Among 11 crystals of space group R3, we look for a density of 5.50 g/cm³, within 0.10 g/cm³. The density of each candidate is calculated in turn, with MACE-MPA-0 in MACE. The table below lists the mean atomic mass of each candidate, which is already known.

```json
[
  {"candidate": "Co3RuSi4", "mean atomic mass (u)": 49},
  {"candidate": "Gd3GaO6", "mean atomic mass (u)": 64},
  {"candidate": "ScMn2BiO6", "mean atomic mass (u)": 46},
  {"candidate": "InCuGe2O6", "mean atomic mass (u)": 42},
  {"candidate": "YScGa2O6", "mean atomic mass (u)": 37},
  {"candidate": "Ti2GaCuO6", "mean atomic mass (u)": 32},
  {"candidate": "NaLiTa2S6", "mean atomic mass (u)": 58},
  {"candidate": "Co3IrSi4", "mean atomic mass (u)": 60},
  {"candidate": "MnCo3Si3Pb", "mean atomic mass (u)": 65},
  {"candidate": "Be4InAu3", "mean atomic mass (u)": 93},
  {"candidate": "Hf2ZnCdO6", "mean atomic mass (u)": 63}
]
```

Earlier results for crystals of space group R3 suggest a trend: a higher mean atomic mass usually comes with a higher density. The choice of candidates follows this trend.

The search starts at Hf2ZnCdO6, and the density we obtain is 8.27 g/cm³.

Since we are above the target, we move to a lower mean atomic mass. The candidate is YScGa2O6 (37 u), and it gives 5.26 g/cm³.

The linear estimate gives a mean atomic mass of about 39 u. The nearest candidate left is InCuGe2O6, whose mean atomic mass is 42 u, and its result is 6.21 g/cm³.

After three runs, the search ends without a match. The results so far, together with the rule that guided the search, place the wanted crystal at a mean atomic mass between 37 u and 42 u, but none of the untried candidates falls in that range. The closest result was that of YScGa2O6, at 5.26 g/cm³.